The task was to find the strain along [010] under uniaxial stress that brought the volume per atom of Al2O3 (C2/m) to 9.49 Å³, within 0.01 Å³. Each run was a PET-OMAD-S calculation done in UPET 0.3.1. We restricted ourselves to -0.5, 0, +0.5 and +1 %, because no calculations could be carried out at any other setting.

The first run, at 0 %, gave 9.44 Å³.

At this point the value was too low. We knew that stretching a crystal usually gives it more volume, so we chose +1 % as the next setting, on the side that this pointed to. It gave 9.49 Å³.

That was close enough, and the search ended here.